### Choosing the biaxial strain in the (001) plane that gives Na2Se (antifluorite) a wanted density

We look for the biaxial strain in the (001) plane at which Na2Se (antifluorite) has a density of 2.53 g/cm³. A deviation of up to 0.01 g/cm³ is accepted. The calculations use PBE in VASP. The available settings are limited to 0, +1, +2 and +3 %.

We begin with a run at +3 %. This gives 2.49 g/cm³. The current value is too low. From physics, stretching a crystal usually lowers its density. The search therefore moves to +1 %. This run gives 2.56 g/cm³. A linear estimate from the last two runs puts the target near +1.9 %. The closest setting that can be used is +2 %. The run there gives 2.53 g/cm³. The result falls inside the tolerance. The search is complete.